The question for LuYAl2O6 (I-42m) is at which pressure its change in volume per atom reaches -2.41 %, within 0.30 %. I am answering it with PET-OMat-S calculations in UPET 0.3.1. For this question I am limited to the settings 5, 10, 15 and 20 GPa, and I cannot place runs between them.

My first calculation was at 20 GPa. The result is -8.10 %. First run: extreme setting, value too low. Remaining settings lie on one side. Run at 10 GPa gives -4.51 %. From a straight line through the two most recent points, the target should be near 4.2 GPa. Running at 5 GPa, the closest available setting, gives -2.40 %. With that, the target of -2.41 % is met within the tolerance, after three runs in total.